# Selecting a crystal by its substitution energy from among tin-doped crystals

Calculations with PET-OMAD-S in UPET are used to identify which of 16 tin-doped crystals has a substitution energy of -1.0 eV, to within 0.2 eV. They are done one candidate at a time. The table below lists the change in volume per atom of every candidate, taken from earlier calculations.

| candidate | crystal structure | defect | change in volume (%) |
|---|---|---|---|
| InAlSb2 | R3m | Sn-doped, cell of 28 atoms | 0.096 |
| MoC | NiAs type | Sn-doped, cell of 36 atoms | 1.527 |
| Nb2AlC | P6_3/mmc | Sn-doped, cell of 32 atoms | 1.052 |
| Ti3Al5 | Pmmm | Sn-doped, cell of 32 atoms | 0.985 |
| TiS | NiAs type | Sn-doped, cell of 36 atoms | 3.317 |
| ScAlN2 | R-3m | Sn-doped, cell of 28 atoms | 2.870 |
| PtSi | Pnma | Sn-doped, cell of 32 atoms | 1.925 |
| AlCuPt2 | P4/mmm | Sn-doped, cell of 32 atoms | 1.650 |
| ZrSiS | P4/nmm | Sn-doped, −2.4% biaxial strain in the (001) plane, cell of 24 atoms | 1.368 |
| GeO2 | P4_2/mnm | Sn-doped, cell of 48 atoms | 1.772 |
| TiAl6Mo | C2/m | Sn-doped, cell of 24 atoms | 1.772 |
| Zr4AlCdC2 | P-6m2 | Sn-doped, −0.75% biaxial strain in the (0001) plane, cell of 32 atoms | 0.272 |
| Al | fcc | Sn-doped, cell of 27 atoms | 2.368 |
| PdSbS | P2_13 | Sn-doped, cell of 24 atoms | -0.387 |
| Al5GaSb6 | Pm | Sn-doped, cell of 24 atoms | 1.544 |
| Sb | R-3m | Sn-doped, +1.5% biaxial strain in the (0001) plane, cell of 32 atoms | -0.123 |

Earlier results for tin-doped crystals show that those with a larger change in volume per atom mostly have a higher substitution energy. This guides the choice of the next candidate.

1. The calculation for Sn-doped ScAlN2, the first candidate, yields 3.8 eV.
2. This is too high, so a crystal with a smaller change in volume per atom is chosen next: Sn-doped Zr4AlCdC2, with a change in volume per atom of 0.272 %. It gives -0.9 eV.

This crystal is therefore the one that was sought, and the search ends here.